We want the strain along [110] under uniaxial stress at which TaP (I4_1md) has a volume per atom of 15.25 Å³, with a tolerance of 0.01 Å³. Each run is an LDA calculation in GPAW 26.7.0. The available settings are -0.8, 0, +0.8 and +1.6 %. Values between them cannot be run.

At 0 %, the first run gives 15.19 Å³.

The next run uses +0.8 % and gives 15.26 Å³. This choice follows from two facts: the value so far is too low, and stretching a crystal usually gives it more volume.

This is within the tolerance, so the search ends.

Interpolated between the runs, the setting that gives exactly 15.25 Å³ is about +0.686 %.